The question is which biaxial strain in the (001) plane brings the volume per atom of WSi2 (I4/mmm) to 13.46 Å³, within 0.02 Å³. It is answered with PET-OMat-S in UPET. The data set covers -1.5, -1, -0.5 and 0 % and no other settings.

The search begins at −0.5 %, with a result of 13.57 Å³. The value so far is too high. Since stretching a crystal usually gives it more volume, the next run uses −1.5 %. It gives 13.36 Å³. A linear estimate from the last two runs gives about −1.02 %. We run at the nearest setting, −1 %, and get 13.46 Å³. The target is met within the tolerance. The search ends after three runs.